# Tuning the mean nearest-neighbour distance of HfTi2WSi4 (Pm) through the strain along [100] under uniaxial stress

This search concerns HfTi2WSi4 (Pm). We want its mean nearest-neighbour distance to come to 2.4880 Å, within 0.0004 Å, by choosing the strain along [100] under uniaxial stress. Each setting is calculated with PBEsol in VASP. Only a fixed set of settings is available. These are -0.8, 0, +0.8 and +1.6 %.

We begin with 0 %. This gives 2.4833 Å. The last result was too low. The next step follows from the fact that stretching a crystal usually moves its atoms apart. We therefore try +1.6 %. The run gives 2.4887 Å. The results at 0 % and +1.6 % lie on either side of the target. A run at +0.8 %, between them, gives 2.4867 Å. The settings +0.8 % and +1.6 % are neighbours. The target of 2.4880 Å lies between their results. Neither result is within the tolerance. The closer one is +1.6 %, with 2.4887 Å. A straight line between the two results reaches 2.4880 Å at about +1.32 %.